### Search among crystals that contain selenium for a target band gap

The aim is to find, among 13 crystals that contain selenium, one with a band gap of 1.6 eV, within 0.1 eV. Candidates are calculated one after the other with LDA in GPAW. Before these calculations, all structures had been relaxed with HSE06+D3.

Known beforehand for all candidates is the mean atomic mass, given here:

| candidate | structure | mean atomic mass (u) |
|---|---|---|
| MoSe2 | R3m | 85 |
| GaSe | R-3m | 74 |
| MgAsSe3 | R-3 | 67 |
| Ga8Se5S3 | P3m1 | 66 |
| MgPSe3 | R-3 | 58 |
| InSe | R3m | 97 |
| Bi6Te3Se4S2 | P-1 | 134 |
| GeSeS | P2_1/c | 61 |
| W2TeSe2S | P3m1 | 114 |
| Bi4TeSe3S2 | Cm | 126 |
| Al2Se5 | C2/m | 64 |
| Se2C | P4_2/mnm | 57 |
| ZrSn3Se8 | P-3m1 | 90 |

Earlier results for crystals that contain selenium show that those with a higher mean atomic mass mostly have a smaller band gap. This guides the choice of candidates.

First, MoSe2 is calculated. Result: 0.9 eV.

Since the value is below the target, the search moves to a lower mean atomic mass. MgPSe3, at 58 u, yields 2.0 eV.

Linear estimate from the last two results: a mean atomic mass of about 68 u. The closest remaining candidate is MgAsSe3, at 67 u. Result: 1.3 eV.

A straight line through the last two results puts the target at a mean atomic mass of about 63 u. Of the remaining candidates, Al2Se5 comes nearest (64 u) and gives 1.1 eV.

Al2Se5 moved the value away from the target. The mean atomic mass is therefore not the only factor, and the search continues. Since the value is below the target, the search moves to a lower mean atomic mass. GeSeS, at 61 u, yields 1.6 eV.

The crystal meets the criterion, so no further candidate is needed. Total: five runs.